The question is at which pressure the lattice parameter a of ZrPb3O5 (I4/mcm) reaches 6.8376 Å, within 0.0100 Å. It is answered by PBEsol calculations in GPAW 26.7.0. No settings other than 0, 1.5, 3 and 6 GPa are accessible for the runs.

A first run at 0 GPa gives 6.9285 Å.

It is known that pressure usually shortens the lattice parameters. With the current value too high, the search was therefore moved to 3 GPa, which gave 6.8016 Å.

Linear estimation from the last two runs points to about 2.1 GPa, so 1.5 GPa is used as the nearest setting. This yields 6.8604 Å.

A setting that meets the tolerance was not found. The results at 1.5 GPa and 3 GPa, which are neighbours among the available settings, lie on either side of 6.8376 Å, and the one at 1.5 GPa is closest, with 6.8604 Å. By linear interpolation, 6.8376 Å would be reached at about 2.1 GPa.

All runs described above are listed in the table below, in the order in which they were carried out.

| pressure (GPa) | a (Å) |
|---|---|
| 0 | 6.9285 |
| 3 | 6.8016 |
| 1.5 | 6.8604 |